## Tuning the density of Rh3Si2 (P-3m1) by biaxial strain in the (10-10) plane

The aim was to find the biaxial strain in the (10-10) plane at which Rh3Si2 (P-3m1) attained a density of 8.97 g/cm³ within 0.03 g/cm³. Calculations were performed with PBEsol in GPAW. Only the settings -3, -1.5, 0, +1.5 and +3 % were available for the calculations.

At +3 %, the initial run resulted in 8.49 g/cm³.

The result was too low, so the next setting was taken on the side indicated by the relation that stretching a crystal usually lowers its density. +1.5 % was then calculated, giving 8.63 g/cm³.

Drawing a straight line through the last two points gave an estimate of about -2.1 %. The nearest available setting was -1.5 %, which gave 8.90 g/cm³.

Since the last change was in the correct direction but too small, we continued to -3 % and obtained 9.03 g/cm³.

Although the target of 8.97 g/cm³ lay between the results for the neighbouring settings -3 % and -1.5 %, neither was within the tolerance, and the search therefore found no suitable setting. The best result was 9.03 g/cm³, for -3 %. Interpolating linearly between the two gave an estimate of about -2.3 %.

For reference, the complete set of runs is tabulated below in the order of execution.

```
strain (%)  density (g/cm³)
3                      8.49
1.5                    8.63
-1.5                   8.90
-3                     9.03
```